Density of GdPtBi (half-Heusler) as a function of share of Gd replaced by La

At which share of Gd replaced by La does the density of GdPtBi (half-Heusler) reach 10.940 g/cm³, within 0.060 g/cm³? Calculations with PBE in the unnamed plane-wave code answer this. The runs are limited to 0, 25, 50, 75 and 100 %.

The first run, at 0 %, gives 11.899 g/cm³. The first run at an extreme setting gave a value that was too high. This leaves settings on one side only. We therefore try 25 %. The result is 11.559 g/cm³. A straight line through the last two runs reaches the target at about 71 %. The nearest available setting is 75 %. It gives 10.931 g/cm³. The tolerance is met, so the search ends. It took three runs in total.